This search looks for the biaxial strain in the (001) plane at which the density of K2Se (antifluorite) comes to 2.320 g/cm³, within 0.005 g/cm³, using PBEsol in Quantum ESPRESSO. We can run calculations only at 0, +1.2, +2.4 and +3.6 %.

The first run, at 0 %, gives 2.393 g/cm³. Because stretching a crystal usually lowers its density, a result that is too high points to +2.4 % as the next setting. That run gives 2.320 g/cm³. The result matches the target of 2.320 g/cm³ within the tolerance, and the search stops after two runs.